**Minimum direct gap of SiGe3N4O2 (P1) as a function of strain along [010] under uniaxial stress**

Target: a minimum direct gap of 3.146 eV (within 0.009 eV) for SiGe3N4O2 (P1). The strain along [010] under uniaxial stress is varied and each setting is calculated with PBE in VASP. The entries for this crystal cover -1.6, -0.8, 0, +0.8 and +1.6 % and no other settings.

At 0 %, the starting point, the result is 3.108 eV. The value is below the target. With one point the direction is unknown, so the next run is at +1.6 %, giving 3.013 eV. Drawing a straight line through the last two runs puts the target near -0.64 %. The closest available setting is -0.8 %, which gives 3.150 eV. The result lies within the tolerance, and the search stops here.